# Screening of crystals of space group P3m1 by shear modulus

This section looks for a shear modulus of 30.5 GPa, to within 4.0 GPa, among 9 crystals of space group P3m1. The shear modulus of each candidate is computed separately with PBE in the unnamed plane-wave code. Values of the mean nearest-neighbour distance for all candidates were available from earlier calculations and are collected below.

| candidate | mean nearest-neighbour distance (Å) |
|---|---|
| Si2Ge2PbC | 2.29 |
| ZnHgO2 | 2.04 |
| Zn2CdHgS4 | 2.41 |
| ZnSiN2 | 1.79 |
| HfVWC3 | 2.17 |
| ZnBe2Cd3Se5S | 2.42 |
| ZrSiC2 | 2.00 |
| ZnCuO2 | 1.97 |
| Al2GaN3 | 1.91 |

Since earlier results for crystals of space group P3m1 mostly pair a larger mean nearest-neighbour distance with a lower shear modulus, the candidates are chosen accordingly.

A first calculation for ZnSiN2 gives 91.8 GPa.

This is too high, so a crystal with a larger mean nearest-neighbour distance is next: ZnHgO2, with a mean nearest-neighbour distance of 2.04 Å. It gives 20.3 GPa.

A linear estimate from the last two results places the target near a mean nearest-neighbour distance of 2.00 Å. The closest remaining candidate is ZrSiC2, at 2.00 Å, with 32.2 GPa.

The crystal matches the target value 30.5 GPa within the tolerance, which ends the search.